**Selecting among crystals that contain germanium by band gap**

The search covers 11 crystals that contain germanium for a band gap of 6.048 eV ± 0.200 eV. Each candidate is calculated separately with HSEsol in VASP. Before the calculations, each structure was relaxed with PBEsol. Candidates and their mean atomic mass, known beforehand:

| candidate | structure | mean atomic mass (u) |
|---|---|---|
| ZnGeN2 | R3m | 42 |
| Ge4Se3S5 | Cm | 57 |
| SiGeO4 | F-43m | 27 |
| Ge2N2O | Cmc2_1 | 38 |
| Ge2SnSe3 | Cm | 83 |
| Ca6SiGeO2 | Imm2 | 37 |
| TiGe2O6 | C2 | 32 |
| TiGe3O8 | P3m1 | 33 |
| SiGe3 | P-4m2 | 61 |
| Co3GeSnS2 | R-3m | 62 |
| MgGeN2 | R3m | 31 |

In earlier results for crystals that contain germanium, the mean atomic mass and the band gap mostly move in opposite directions. A candidate with a higher mean atomic mass is therefore expected to have a smaller band gap.

1. The search starts with TiGe3O8: band gap is 5.091 eV.
2. The value is too low. MgGeN2, whose mean atomic mass is lower at 31 u, gives 1.403 eV.
3. MgGeN2 shifted the value the wrong way. Mean atomic mass does not account for everything here. SiGeO4 follows, chosen for its lower mean atomic mass of 27 u. Result: 6.239 eV.

The result lies within the tolerance, so the search stops at this crystal.